## Using the strain along [001] under uniaxial stress to reach a given density for Ti5AlI2 (I4/mmm)

Using SIESTA with LDA, we search for the strain along [001] under uniaxial stress at which the density of Ti5AlI2 (I4/mmm) equals 5.192 g/cm³ within 0.005 g/cm³. Calculations can only be run at the following settings: -3, -2, -1 and 0 %.

We start at -3 %, which gives 5.296 g/cm³. Our value is too high. It is known that stretching a crystal usually lowers its density, so the search continues with -1 %. This gives 5.232 g/cm³.

A linear estimate from the last two runs puts the target at about +0.2 %. The nearest setting we can use is 0 %, giving 5.195 g/cm³. The target of 5.192 g/cm³ is met within the tolerance, and the search ends here.